Goal: a volume per atom of 29.25 Å³ for ZnCdTeSe (R3m), within 0.06 Å³, by tuning the biaxial strain in the (0001) plane. Calculations: PET-MAD-S 1.6 in UPET. I can only run the calculations at -1.6, -0.8, 0, +0.8 and +1.6 %.

First setting tried: 0 %. Result: 28.66 Å³. So far the result is too low. I know that stretching a crystal usually gives it more volume, so the next setting to try was +1.6 %. It gave 29.27 Å³. Close enough to 29.25 Å³. Search done. Exactly 29.25 Å³ would come at about +1.548 %, interpolating between runs.